Among 10 crystals of space group Pmc2_1, we look for a mean nearest-neighbour distance of 2.4567 Å, within 0.0300 Å, by computing one candidate at a time with PET-OMat-S in UPET. We list the known mean atomic mass of the candidates below.

\begin{tabular}{lr}
\hline
candidate & mean atomic mass (u) \\
\hline
ZrHfNb2N4 & 64 \\
NiPtSi2 & 77 \\
HgCdTe2 & 142 \\
CoNi3Si4 & 43 \\
TiPtSi2 & 75 \\
Fe2TeC & 63 \\
AuPTeI & 121 \\
TiTaSi2 & 71 \\
HfPtSi2 & 107 \\
LiMnSnO4 & 35 \\
\hline
\end{tabular}

For crystals of space group Pmc2_1, a higher mean atomic mass mostly goes with a larger mean nearest-neighbour distance in earlier results. We use this trend to choose the next candidate. For ZrHfNb2N4, the first candidate, the calculation gives 2.2377 Å. Since the result is too low, the next candidate has a higher mean atomic mass. TiPtSi2 (75 u) gives 2.5002 Å. A straight line through the last two results puts the target at a mean atomic mass of about 73 u. Of the remaining candidates, TiTaSi2 comes closest (71 u) and gives 2.4973 Å. The search does not yield a crystal. By the guiding rule and the computed results, a suitable crystal has a mean atomic mass above 64 u and below 71 u. None of the candidates left untried meets this condition. The nearest value among the results belongs to TiTaSi2 and amounts to 2.4973 Å.